# The share of Sb replaced by P at which KMgSb (P4/nmm) reaches a target density

We look for the share of Sb replaced by P at which the density of KMgSb (P4/nmm) reaches 2.14 g/cm³ within 0.06 g/cm³, and answer this with PET-OMAD-S calculations in UPET. The available settings are 0, 25, 50, 75 and 100 %, and no others.

We start at 25 % and obtain 3.04 g/cm³.

Since the result is too high and one run does not fix the direction, a second run follows at 75 %. It gives 2.46 g/cm³.

Continuing in the same direction, we calculate at 100 % and get 2.13 g/cm³.

This lies within the tolerance of the target, so the search ends.

An interpolation between the runs places exactly 2.14 g/cm³ at about 99.2 %.